The question is at which biaxial strain in the (001) plane the minimum direct gap of Ta3VO10 (Pm) reaches 1.577 eV, within 0.010 eV. I answered it with LDA calculations in VASP 6.6.1. We can only run the calculations at 0, +1.2, +2.4 and +3.6 %.

Run one, at 0 %: 1.606 eV.

With the first run at the limit of the range giving a value that was too high, every remaining setting lies on one side of it. Next in line was +2.4 %, which gave 1.486 eV.

The target lies between the results at 0 % and +2.4 %, so the next run is at +1.2 %, between them. It gives 1.551 eV.

Between the neighbouring settings 0 % and +1.2 %, the result crosses 1.577 eV, but neither one is within the tolerance. So no available setting meets the target. The closest result is 1.551 eV, from +1.2 %. Linear interpolation puts 1.577 eV at about +0.6 %.